Runs with HSE06@PBE in GPAW search for the pressure that brings the minimum direct gap of RbPbBr3 (cubic perovskite) to 1.387 eV, within 0.050 eV. Before these calculations, all structures had been relaxed with PBE. At 0, 2, 4 and 6 GPa a run is possible, and at no other setting.

Starting at 0 GPa yields 2.355 eV.
Already at an end of the range, the first run gave a value that is too high. That leaves settings on one side only. Next is 4 GPa, which gives 1.656 eV.
Drawing a straight line through the last two results puts the target at about 5.5 GPa. The run at 6 GPa, the nearest setting, gives 1.364 eV.
This lies within the tolerance. Done in three runs.

Below, each run from the text above appears in sequence.

| pressure (GPa) | minimum direct gap (eV) |
|---|---|
| 0 | 2.355 |
| 4 | 1.656 |
| 6 | 1.364 |